I sought, among 9 crystals of space group I4mm, a crystal with a band gap of 0.882 eV within 0.100 eV. The band gap was computed with HSEsol in VASP, one candidate at a time. Before these calculations, I relaxed the structures with a different method, PBEsol. I list here the mean atomic mass of the candidates, a quantity already available for all of them.

```
candidate      mean atomic mass (u)
YScInN3                       48.45
LaTiAgO4                      51.23
HfTiPb2O6                     73.68
ZnSnPb3S5                     96.60
KLaTiO4                       41.41
HfTiSn2Pb4O12                 74.23
HfTiSn2O6                     55.98
MgSnPb3S5                     92.49
HgSnPb3S5                    110.12
```

For crystals of space group I4mm, previous results indicate that the band gap is mostly smaller when the mean atomic mass is higher. This tells me which candidate to take next.

The search starts with LaTiAgO4. Its band gap is 3.030 eV. The result is above the target. Moving to a higher mean atomic mass, I took ZnSnPb3S5, at 96.60 u, which gives 0.812 eV. This crystal is the one sought, and two runs were enough to find it.